Density of Ca2TaSnO6 (P4/mmm) as a function of pressure

Search for the pressure that brings the density of Ca2TaSnO6 (P4/mmm) to 6.561 g/cm³, within 0.020 g/cm³. The values are calculated with LDA in VASP 6.6.1. The calculations can be done at 0, 2.5, 5 and 10 GPa and at no other setting.

The first run is at 0 GPa. It gives 6.242 g/cm³.

Because pressure raises the density and the current value is too low, the next setting to try is 5 GPa. This yields 6.420 g/cm³.

A straight line through the last two runs reaches the target at about 9.0 GPa. The nearest available setting is 10 GPa. It gives 6.572 g/cm³.

The result is close enough to the target 6.561 g/cm³. No further run is needed.